The task is to find the share of Rh replaced by Co at which Rh (fcc) has a lattice parameter a of 3.578 Å, to within 0.020 Å. I use PBE in VASP for the runs. Calculations can be run at 0, 25, 75 and 100 %, but not at values in between or beyond these.

The first run, at 25 %, gives 3.777 Å. Too high so far. I need a second point to see the direction, and the run at 75 % gives 3.624 Å. The straight line through the last two results crosses the target at about 90 %. At the nearest setting, 100 %, I get 3.516 Å. The search ends without a match. The target of 3.578 Å lies between the results for 75 % and 100 %, two neighbouring settings, but neither result is within the tolerance. The closest is 75 %, with 3.624 Å. A straight line between the two results reaches the target at about 86 %.